**Search over strain along [11-20] under uniaxial stress for a wanted density of BN (wurtzite)**

Calculations with PBE+D3 in CP2K 2026.2 determine the strain along [11-20] under uniaxial stress that brings the density of BN (wurtzite) to 3.56 g/cm³ within 0.01 g/cm³. Only the settings -3, -2, -1 and 0 % are available for runs.

First run at -1 % gives 3.50 g/cm³.

-3 % comes next, because the value is too low and stretching a crystal usually lowers its density. It yields 3.56 g/cm³. The search is complete after two runs, as this result lies within tolerance.